Calculations with MACE-MPA-0 in MACE are used to determine the pressure at which the density of La4Y2O9 (C2/m) comes to 6.31 g/cm³, within a tolerance of 0.05 g/cm³. For this question we are restricted to runs at 0, 5, 10 and 15 GPa.

A first calculation at 10 GPa returns 6.71 g/cm³. The result up to this point is too high. It is known that pressure raises the density, so the setting has to be shifted accordingly, and with 0 GPa the calculation gives 6.20 g/cm³. The results at 0 GPa and 10 GPa fall on either side of the target. A run at 5 GPa, in between, yields 6.47 g/cm³. No available setting reaches the target. The two neighbouring settings 0 GPa and 5 GPa bracket 6.31 g/cm³, yet both results miss it by more than the tolerance. Of these, 0 GPa comes closest with 6.20 g/cm³, and a linear interpolation places the target at about 2.0 GPa.